Here we search 10 crystals of space group R3m for one with a maximum zone-centre phonon frequency without LO shift of 362.8 cm⁻¹, with a tolerance of 30.0 cm⁻¹. Each step is a PET-OMat-S calculation in UPET for a single candidate.

The following table collects the volume per atom of each candidate from earlier calculations.

\begin{tabular}{lr}
\hline
candidate & volume per atom (Å³) \\
\hline
Zn5Te3Se2 & 27.2 \\
GaBN2 & 8.8 \\
In4AuSb5 & 35.0 \\
TiZnCO & 12.7 \\
GdB3C3 & 10.0 \\
Mn3Cd2Te5 & 33.8 \\
V2Ir9W & 14.3 \\
Ga2SbAs & 26.9 \\
Y4GaN5 & 17.1 \\
ZrAgS2 & 19.6 \\
\hline
\end{tabular}

Earlier results tell us something helpful about crystals of space group R3m: those with a larger volume per atom mostly have a lower maximum zone-centre phonon frequency without LO shift. We let this guide the search.

The first candidate is GdB3C3, and its maximum zone-centre phonon frequency without LO shift comes out as 1074.3 cm⁻¹. To bring the value down toward the target, we try Ga2SbAs, with a larger volume per atom of 26.9 Å³. The result is 239.1 cm⁻¹. The result is below the target. Following the rule of thumb, we move to a smaller volume per atom and choose Y4GaN5 (17.1 Å³), which gives 612.5 cm⁻¹. Too high. The next candidate should have a larger volume per atom, so we take ZrAgS2, at 19.6 Å³, and get 304.5 cm⁻¹. The search is now finished, and it has not found the crystal we were after. From the rule behind the search and the values computed so far, the volume per atom should fall between 17.1 Å³ and 19.6 Å³. Checking the remaining candidates shows that none of them is in this range. The nearest result came from ZrAgS2, at 304.5 cm⁻¹.